### Finding a suitable surface energy among films that contain zinc

This example shows how to search 15 films that contain zinc for a surface energy of 1.18 J/m², to within 0.08 J/m², by calculating the surface energy of one candidate at a time with MACE-MPA-0+D3(BJ) in MACE. Earlier calculations provide the following values of the mean nearest-neighbour distance for the candidates.

```
candidate,crystal structure,film,mean nearest-neighbour distance (Å)
MgZnO2(010),Pmc2_1,16.8 Å,1.954
MgZnSe2(11-20),P3m1,8.2 Å,2.450
MgZnPI(11-20),P3m1,8.5 Å,2.414
Mg3ZnO4(010),C2/m,7.6 Å,2.048
MgZnSeS(11-20),P3m1,6.1 Å,2.365
Mg4ZnO5(100),C2/m,17.2 Å,2.037
ZnGeN2(11-20),R3m,9.5 Å,1.864
ZnAl4As4Se(11-20),R3m,6.0 Å,2.414
MgZnTe2(11-20),R3m,4.4 Å,2.633
ZnSe2(110),Pa-3,6.6 Å,2.443
Mg5ZnO6(010),Cmmm,6.3 Å,2.107
ZnTe(110),zinc blende,13.1 Å,2.620
ZnS(110),zinc blende,9.6 Å,2.298
ZnCdTe2(010),Cm,8.8 Å,2.671
ZnHgS2(11-20),R3m,5.9 Å,2.361
```

Earlier results for films that contain zinc show that those with a larger mean nearest-neighbour distance mostly have a lower surface energy. We use this to guide our choice. Our first calculation is for ZnCdTe2(010), and it gives 0.35 J/m². That is too low, so we pick a crystal with a smaller mean nearest-neighbour distance: MgZnPI(11-20), whose mean nearest-neighbour distance is 2.414 Å. It gives 0.43 J/m². Since the value is too low, we look for a smaller mean nearest-neighbour distance. Mg5ZnO6(010) has 2.107 Å, and its result is 1.23 J/m². That is close enough to the target of 1.18 J/m², so the search ends with this crystal.